## Setting biaxial strain in the (010) plane so that HfGe2SnO8 (Cmm2) has the wanted in-plane stress

Which biaxial strain in the (010) plane gives HfGe2SnO8 (Cmm2) an in-plane stress of −7.527 GPa, within 1.000 GPa? Each run is a PBEsol calculation in VASP. Calculations can be done at -2.4, -1.2, +1.2 and +2.4 % only.

First run at +1.2 %: 6.656 GPa. The value so far is too high. Since more stretching needs more tensile stress, the next setting is −1.2 %, which gives −7.557 GPa.

That lies close enough to the target of −7.527 GPa, and the search stops here after two runs. Between the runs, an interpolation puts exactly −7.527 GPa at about −1.19 %.